You wanted to know at which biaxial strain in the (110) plane GaSb (zinc blende) has a volume per atom of 29.7 Å³, to within 0.1 Å³. I ran PBE in VASP 6.6.1 at several settings to find out. Runs are possible at -0.75, 0, +0.75 and +1.5 % and at no setting in between.

At 0 %, the first result was 30.0 Å³.

With the current value too high, and given that stretching a crystal usually gives it more volume, the sensible next step was −0.75 %. It produced 29.7 Å³. This lands close enough to the target of 29.7 Å³, and the search ended after two runs.